Among 10 crystals of three elements, we look for one whose longitudinal speed of sound comes to 5.92 km/s, with a tolerance of 0.10 km/s. We compute the longitudinal speed of sound candidate by candidate, using PET-OMat-S in UPET 0.3.1. The table below lists the known mean atomic mass of each candidate.

| candidate | structure | mean atomic mass (u) |
|---|---|---|
| Ag2SiTe3 | Cmc2_1 | 104.44 |
| Zr2TaC | P6_3/mmc | 93.85 |
| Hf8AlGe3 | P422 | 139.40 |
| NbCr3C4 | Pmmm | 37.12 |
| HfNiSi4 | R-3m | 58.25 |
| NiIrGe2 | P2_1/m | 99.04 |
| HfRuN2 | P4/mmm | 76.89 |
| InAlSb2 | P-4m2 | 96.33 |
| Lu3AsSe3 | R3m | 119.53 |
| CaCdO2 | P-3m1 | 46.12 |

Earlier results for crystals of three elements show that those with a higher mean atomic mass mostly have a lower longitudinal speed of sound. I use this to guide the choice.

We start with NbCr3C4, whose longitudinal speed of sound comes out at 7.87 km/s. To bring the result down, we look for a crystal with a higher mean atomic mass. HfRuN2, at 76.89 u, gives 6.01 km/s. The result falls within the tolerance, so this is the crystal the search is after.